## Crystals of space group P3m1 screened by minimum direct gap

This search looked among 12 crystals of space group P3m1 for one with a minimum direct gap of 1.257 eV, within 0.030 eV. Candidates were calculated one after another using optB88-vdW in CP2K. All crystal structures came from an earlier relaxation with PBE+D3(BJ). The following table lists the mean atomic mass of each candidate, which was known before any calculation.

```
candidate   mean atomic mass (u)
Mo4Se7S                     80.7
ScInSe3                     79.3
Hf3SeS5                     86.1
Ga4SeS3                     56.8
Pt2SeS3                     94.2
PtSnS4                      73.7
W4Se3S5                     94.4
PtSnSe2S2                   89.3
ZrSnS4                      56.4
Mo4SeS7                     57.3
Ga2In2Se3S                  79.8
ZrHfSnS6                    64.5
```

The choice of the next candidate was guided by earlier results for crystals of space group P3m1: in these, a higher mean atomic mass was mostly found together with a smaller minimum direct gap. Mo4SeS7 was taken as the first candidate. Its minimum direct gap was 1.216 eV. Being too low, this pointed to a crystal with a lower mean atomic mass. The choice was ZrSnS4, with 56.4 u, and it gave 1.558 eV. The value exceeded the target, so the search moved to a higher mean atomic mass, taking Ga4SeS3 (56.8 u). It gave 1.242 eV. The search ended here, since this crystal was the one being looked for.